This search determines the shear strain between [100] and [010] that gives P4S5 (P2_1/m) a minimum direct gap of 2.540 eV within 0.005 eV. Each run is an r2SCAN+D3(BJ) calculation in VASP 6.6.1. Only the following settings can be computed: 0, +1.8, +3.6 and +5.4 %.

At 0 %, the first calculation gives 2.575 eV. The first run used the setting at one end of the range. Its value was too high. Only settings on one side are left, so +1.8 % is next. It gives 2.540 eV. With this result the target of 2.540 eV is met within the tolerance, after two runs in total.